### Volume per atom among crystals of space group Amm2

The question considered here is which of 8 crystals of space group Amm2 has a volume per atom of 22.054 Å³, within 0.500 Å³. The volume per atom is calculated for one candidate at a time with PET-MAD-S 1.6 in UPET 0.3.1.

The following table gives the mean atomic mass of every candidate, which is available beforehand:

```json
[
  {"candidate": "Al4Sb3As", "mean atomic mass (u)": 68.5},
  {"candidate": "In4Sb3As", "mean atomic mass (u)": 112.4},
  {"candidate": "Ge7Pb", "mean atomic mass (u)": 89.5},
  {"candidate": "Si14GeSn", "mean atomic mass (u)": 36.5},
  {"candidate": "TiVWN3", "mean atomic mass (u)": 54.1},
  {"candidate": "Cu2AgSn", "mean atomic mass (u)": 88.4},
  {"candidate": "Ti3CoPd2Ge3", "mean atomic mass (u)": 70.4},
  {"candidate": "Ga4Sb3As", "mean atomic mass (u)": 89.9}
]
```

For crystals of space group Amm2, previous results indicate that the volume per atom is mostly larger where the mean atomic mass is higher. The choice of the next candidate is based on this trend. The search begins with Ge7Pb. Its volume per atom is calculated to be 25.348 Å³. A lower mean atomic mass is called for, as the last value was too high. For Ti3CoPd2Ge3, with a mean atomic mass of 70.4 u, the calculation gives 14.844 Å³. On a linear estimate from the two most recent results, the target corresponds to a mean atomic mass near 83.5 u. The closest remaining candidate is Cu2AgSn, at 88.4 u. Its result is 15.766 Å³. The search ends without a match. From the results so far and the rule that guided the search, the wanted crystal should have a mean atomic mass between 88.4 u and 89.5 u. None of the untried candidates falls in that range. The closest result was that of Ge7Pb, at 25.348 Å³.